## Reaching a target mean nearest-neighbour distance in CdSe (zinc blende) by varying the share of Se replaced by Te

The question: at which share of Se replaced by Te does the mean nearest-neighbour distance of CdSe (zinc blende) reach 2.771 Å, within 0.009 Å? Calculations with SevenNet-0 in SevenNet answer it. Only the settings 0, 25, 50, 75 and 100 % are open to us.

At 25 %, the first run yields 2.720 Å. This value is too low. One run does not show which way to go. So a second run is made at 75 %, and it gives 2.776 Å. That result is close enough to the target of 2.771 Å. The search stops here.